It is to be determined which of 9 crystals that contain titanium reaches a transverse speed of sound of 4.2 km/s, with a tolerance of 0.1 km/s. The calculations are run one candidate at a time in VASP 6.6.1, with optB88-vdW.

From earlier calculations, the following values of volume per atom are available for the candidates:

```
candidate         structure  volume per atom (Å³)
TiPtSi         half-Heusler                  17.1
Li2TiAl             Heusler                  14.7
TiAl                 P4/mmm                  16.1
CaTiO3     cubic perovskite                  11.6
TiN               rock salt                   9.6
SrCaTi2O6             Fm-3m                  11.9
TiTaW2              Heusler                  16.5
SrTiO3     cubic perovskite                  12.1
TiNi3            Cu3Au type                  11.7
```

Among crystals that contain titanium, a larger volume per atom has mostly been found together with a lower transverse speed of sound in earlier results. The choice of the next candidate was guided by this.

The search is started with SrCaTi2O6. Its transverse speed of sound is found to be 5.0 km/s. Too high a value is found, so the search moves to a larger volume per atom. For Li2TiAl, with 14.7 Å³, 4.3 km/s is obtained. The search is complete at this point. The crystal sought is this one, found after two runs.